## The effective electron mass across crystals that contain nitrogen: locating a target value

Sequential PW91 calculations in GPAW are used to identify, among 15 crystals that contain nitrogen, a crystal with an effective electron mass of 0.463 mₑ within 0.020 mₑ. The calculations used structures relaxed at the PBE level.

The band gap of the candidates, known from previous calculations, is listed below.

```
candidate    structure  band gap (eV)
Al3Ga2InN6          Cm            2.0
Li16Sb2N8O         R-3            2.4
AlInB2N4          P3m1            0.6
ScAl2GaN4           Cm            3.0
Sc5InN6           P2/m            0.6
CaCN2             R-3m            3.6
SiGe5N8           R-3m            2.1
Sc5In3N8          Pmm2            1.0
Li16Ta2N8O         R-3            3.4
Na2LiC3N3O3         Cm            4.6
Al5Ga2BN8         P3m1            3.0
Y2ScInN4         I-4m2            0.9
AlGa5In2N8        P3m1            0.6
Si5GeN8             Pm            3.9
Sc5AlIn2N8        P3m1            1.5
```

Among crystals that contain nitrogen, previous calculations indicate that those with a larger band gap mostly have a larger effective electron mass, which is used to select the next candidate.

The first calculation, for Al3Ga2InN6, yields 0.213 mₑ. The last value lies below the target. Moving to a larger band gap, Si5GeN8 (3.9 eV) is calculated, and 0.469 mₑ is obtained. The crystal therefore matches the target of 0.463 mₑ within tolerance, after two runs.